Which of 8 crystals of space group I4/mmm that contain nitrogen has a minimum direct gap of 0.70 eV, to within 0.05 eV? The minimum direct gap is calculated with PBEsol in SIESTA 5.4.2, one candidate at a time.

Each candidate has a known volume per atom from earlier calculations. They are as follows.

| candidate | volume per atom (Å³) |
|---|---|
| Li2CN2 | 12.10 |
| Ba2ZnN2 | 21.85 |
| Sr2ZnN2 | 18.52 |
| Ba2CdN2 | 23.15 |
| Sc3InN4 | 11.62 |
| Zr2N2O | 17.63 |
| Y2ScInN4 | 13.31 |
| Ca2ZnN2 | 15.66 |

For crystals of space group I4/mmm that contain nitrogen, earlier results link a larger volume per atom with a smaller minimum direct gap in most cases. That trend steers the choice of candidate.

The first candidate is Ca2ZnN2, with a minimum direct gap of 0.90 eV. Too high. The next candidate should have a larger volume per atom, so Zr2N2O (17.63 Å³) is tried. It gives 1.84 eV. The result for Zr2N2O moved away from the target, against the rule of thumb. So volume per atom is not all that counts. The search continues. Since the value is too high, Ba2ZnN2 is chosen for its larger volume per atom of 21.85 Å³. Its result is 0.47 eV. Since the value is too low, Sr2ZnN2 is chosen for its smaller volume per atom of 18.52 Å³. Its result is 0.67 eV. This crystal is the one sought. The search is complete after four runs.